Which of 14 films with (100) faces that contain selenium has an ionisation energy of 5.61 eV, to within 0.07 eV? The ionisation energy is calculated with PBEsol in VASP, one candidate at a time.

Earlier calculations give the band gap of each candidate, as listed below.

| candidate | crystal structure | film | band gap (eV) |
|---|---|---|---|
| SnPb3Te2Se2(100) | C2/m | 14.4 Å | 0.3 |
| Ba2Mn2Se2OF2(100) | I4/mmm | 4.2 Å | 0.5 |
| TeSe5(100) | C2 | 21.0 Å | 0.5 |
| MnSeO3(100) | Pnma | 12.0 Å | 0.7 |
| Zn3TeSeS(100) | Imm2 | 6.1 Å | 1.5 |
| Mg2ZnSe2S(100) | Cmc2_1 | 6.2 Å | 2.6 |
| Zn2TeSe(100) | Pmn2_1 | 6.2 Å | 2.2 |
| LiGaSeS(100) | Pmn2_1 | 3.9 Å | 2.4 |
| Pb4TeSe2S(100) | I4/mmm | 6.2 Å | 1.0 |
| Cd5Te4Se(100) | I-4m2 | 6.8 Å | 1.3 |
| Pb7Se2S5(100) | C2/m | 8.2 Å | 1.0 |
| MgScSe2I(100) | I-4m2 | 4.3 Å | 1.7 |
| MgCd2Se3(100) | I-4m2 | 10.7 Å | 1.6 |
| Cd4HgTe4Se(100) | Imm2 | 6.8 Å | 1.3 |

Among films with (100) faces that contain selenium, a larger band gap has mostly gone with a higher ionisation energy in earlier results. The search uses this as a guide, within films with (100) faces that contain selenium.

The first candidate is LiGaSeS(100), with an ionisation energy of 6.02 eV.

Above the target, so the search moves to a smaller band gap. Zn2TeSe(100), with 2.2 eV, gives 5.66 eV.

Having found the crystal that meets the target, the search stops after two runs.